I wanted to find the pressure at which the density of states near the Fermi level of V2GeO (Cmmm) reaches 0.671 states/eV per atom, within 0.009 states/eV per atom, using PBEsol calculations in VASP. Calculations can be carried out at 0, 4, 8, 12 and 16 GPa and at no other setting.

I began with a run at 0 GPa, which gave 0.734 states/eV per atom. I started at the end of the available range and got a value that was too high. That leaves only the settings on one side, and I continued with 8 GPa, which gave 0.626 states/eV per atom. A straight line through the last two runs reaches the target at about 4.7 GPa. The nearest available setting is 4 GPa, which gave 0.674 states/eV per atom. The result lies within the tolerance of the target, so no further runs are needed.